## Target mean nearest-neighbour distance for Zr3HfO8 (Amm2): a search over biaxial strain in the (001) plane

The aim is to find the biaxial strain in the (001) plane at which Zr3HfO8 (Amm2) has a mean nearest-neighbour distance of 2.0584 Å, to within 0.0010 Å. I use PET-OMat-S+D3(BJ) in UPET. Available settings: -1.5, -1, -0.5 and 0 %. Calculations at other settings are not possible.

At 0 %, the result is 2.0708 Å.

Result so far: too high. It is known that stretching a crystal usually moves its atoms apart, which points to −0.5 %. That run gives 2.0659 Å.

A linear estimate from the two latest runs gives about −1.27 %. The closest setting I can use is −1.5 %. It gives 2.0560 Å.

Runs at −1.5 % and −0.5 % enclose the target, so I go to −1 %. It gives 2.0610 Å.

Outcome: no suitable setting. −1.5 % and −1 % are neighbouring settings whose results enclose 2.0584 Å, but each misses the tolerance. Best of the two is −1.5 % (2.0560 Å). By linear interpolation the target would be met at about −1.26 %.